# Crystals of the Cu3Au type that contain copper: locating a target shear modulus

The target is a shear modulus of 44.6 GPa, within 1.0 GPa, among 8 crystals of the Cu3Au type that contain copper. Each candidate is calculated in turn with r2SCAN, using the unnamed code. Known values of the mean nearest-neighbour distance from earlier calculations are collected for all candidates here.

```
candidate  mean nearest-neighbour distance (Å)
Al3Cu                                    2.748
Li3Cu                                    2.776
Cu3Ag                                    2.635
Cd3Cu                                    2.959
CoCu3                                    2.538
CuAg3                                    2.822
Cu3Au                                    2.640
AlCu3                                    2.575
```

Within crystals of the Cu3Au type that contain copper, earlier results link a larger mean nearest-neighbour distance to a lower shear modulus in most cases, which guides the choice of candidates.

The search opens with CoCu3, whose shear modulus comes out as 63.1 GPa. Too high a value calls for a larger mean nearest-neighbour distance. The candidate Cu3Au, with 2.640 Å, is calculated next and gives 52.1 GPa. Joining the two latest results by a straight line points to a mean nearest-neighbour distance of roughly 2.710 Å. Al3Cu, with 2.748 Å, is nearest among those left and yields 45.0 GPa. That value meets the target of 44.6 GPa, so this crystal is the one looked for.